## Finding a crystal with a chosen formation energy among crystals of space group P2_1/c

Which of 10 crystals of space group P2_1/c has a formation energy of -2.7124 eV/atom, within 0.1000 eV/atom? We calculate the formation energy for one candidate at a time. Each run uses PBEsol in VASP 6.6.1.

Each candidate comes with a known mean atomic mass. Here are the values.

| candidate | mean atomic mass (u) |
|---|---|
| CsInTe3 | 126 |
| SrSc2ZrO6 | 36 |
| HfMoO4 | 56 |
| Ca3WO6 | 40 |
| La2MgZrO6 | 49 |
| CsInSe3 | 97 |
| CsInS3 | 69 |
| RbAlBr4 | 72 |
| Ag2BiS3 | 87 |
| Sr2CaWO6 | 50 |

We know something about crystals of space group P2_1/c from earlier results. Their mean atomic mass and formation energy mostly rise together. So a candidate with a higher mean atomic mass likely has a higher formation energy.

1. We start with RbAlBr4. The result is -1.4155 eV/atom.
2. The last result is too high. We therefore try Ca3WO6, whose mean atomic mass of 40 u is lower. This gives -2.9144 eV/atom.
3. A linear estimate from the last two results points to a mean atomic mass near 44 u. The closest remaining candidate is La2MgZrO6 (49 u). The result is -3.4313 eV/atom.
4. La2MgZrO6 did not behave as the rule of thumb predicts. Its result moved away from the target. The mean atomic mass is only a rough guide. We go on. We are below the target. Next is CsInS3, with a higher mean atomic mass of 69 u. Its result is -0.7488 eV/atom.
5. Draw a straight line through the last two points. It meets the target at a mean atomic mass of about 54 u. We take HfMoO4, with 56 u, which gives -2.7013 eV/atom.

This is the crystal we were looking for. The search stops here.